Ga2BP3 (Cmc2_1): finding the strain along [010] under uniaxial stress that gives the wanted mean nearest-neighbour distance

For Ga2BP3 (Cmc2_1), which strain along [010] under uniaxial stress gives a mean nearest-neighbour distance of 2.104 Å? A result within 0.001 Å counts. We find out with r2SCAN in the unnamed code. Keep the available settings in mind. They are -1.5, -0.75, 0, +0.75 and +1.5 %, and nothing in between.

The first try is at 0 %, and it gives 2.107 Å.
With the value too high, we look to what we know: stretching a crystal usually moves its atoms apart. This points to -1.5 %, which gives 2.099 Å.
From the last two runs, a linear estimate puts the target at about -0.56 %. We take -0.75 %, the closest available. It gives 2.104 Å.
The run at -0.75 % gives 2.104 Å, which meets the target. The search took three runs.